Looking among crystals that contain zirconium for one with a given formation energy

Out of 15 crystals that contain zirconium, which one has a formation energy of −2.58 eV/atom within 0.10 eV/atom? Candidates are calculated one at a time with MACE-MPA-0 in MACE to answer this.

Earlier calculations already give the mean nearest-neighbour distance for every candidate, as listed here:

| candidate | structure | mean nearest-neighbour distance (Å) |
|---|---|---|
| ZrPbSe3 | P4mm | 2.652 |
| Ca3ZrAs2C | P-6m2 | 2.671 |
| ScZrAl6 | Fm-3m | 2.900 |
| Zr5Sn3 | P6_3/mcm | 2.925 |
| ZrHfGeSnO6 | R3m | 2.050 |
| ZrNi4Sn | F-43m | 2.580 |
| ZrHfGe2O6 | P4/mmm | 2.197 |
| BaSrZr2O6 | R3m | 2.240 |
| ZrHf3Si4 | Pc | 2.566 |
| Zr2HfPb3O9 | Cmmm | 2.210 |
| ZrHfSiGeO8 | P2 | 1.802 |
| ZrVSi4 | P2 | 2.530 |
| Zr4TiSn3O16 | Pmm2 | 2.078 |
| Zr3Si | P4_2/n | 2.758 |
| ZrTiCu2 | Cm | 2.624 |

For crystals that contain zirconium, earlier results show that the formation energy is mostly higher where the mean nearest-neighbour distance is larger, so the search follows that trend.

Starting with ZrVSi4, the calculation gives −0.43 eV/atom.

As the result lies above the target, the search continues with ZrHfSiGeO8, where the mean nearest-neighbour distance is smaller at 1.802 Å, and obtains −2.98 eV/atom.

Drawing a straight line through the two most recent results suggests a mean nearest-neighbour distance near 1.916 Å, so the next candidate is ZrHfGeSnO6, with 2.050 Å, which yields −2.62 eV/atom.

This is the crystal we were looking for, so the search stops here.